### Locating the wanted mean nearest-neighbour distance among crystals of space group C2/m

The search covers 11 crystals of space group C2/m and looks for a mean nearest-neighbour distance of 2.539 Å within 0.030 Å. Each candidate is calculated in turn with SevenNet-0 in SevenNet 0.13.0. The following table gives the mean atomic mass of every candidate, known in advance.

| candidate | mean atomic mass (u) |
|---|---|
| Sc2Al2SiO8 | 23 |
| TaNbC2 | 74 |
| Ba4Mg2P3Cl3 | 66 |
| Sr2ZrGeO6 | 44 |
| Ni3Pt | 93 |
| ScFeAu2O4 | 70 |
| CdSnO3 | 56 |
| RbKDy2S4 | 72 |
| CdPb5S6 | 112 |
| In2Ag3BiO6 | 72 |
| Ge6SeS5 | 56 |

Within crystals of space group C2/m, candidates with a higher mean atomic mass have mostly shown a larger mean nearest-neighbour distance in earlier results, which directs the selection.

First, In2Ag3BiO6 is calculated. Its mean nearest-neighbour distance is 2.149 Å.

Since the value is too low, the next candidate is Ni3Pt, whose mean atomic mass is higher (93 u). Result: 2.524 Å.

The crystal therefore meets the target 2.539 Å, which completes the search.